Among 9 crystals of space group P6_3/mmc that contain oxygen, we looked for one with a minimum direct gap of 3.8 eV, allowing 0.1 eV, and evaluated the candidates one by one with HSE06 in the unnamed plane-wave code. The geometries used here come from earlier relaxations with PBE.

Below, each candidate is shown with its known mean atomic mass.

```
candidate,mean atomic mass (u)
InCuO2,53
ScInO3,42
AlInO3,38
Zn4AlInO7,40
BaTiO3,47
GaInO3,47
CuScO2,35
Zn4GaInO7,43
ScZn4InO7,41
```

Since crystals of space group P6_3/mmc that contain oxygen with a higher mean atomic mass have mostly shown a smaller minimum direct gap in earlier results, the candidates are chosen with this in mind.

Starting with GaInO3, we obtain 3.2 eV. As this falls short of the target, we moved to ScInO3, a crystal with a lower mean atomic mass (42 u), which gives 3.7 eV. With this the target of 3.8 eV is met within the tolerance, and this crystal is the answer.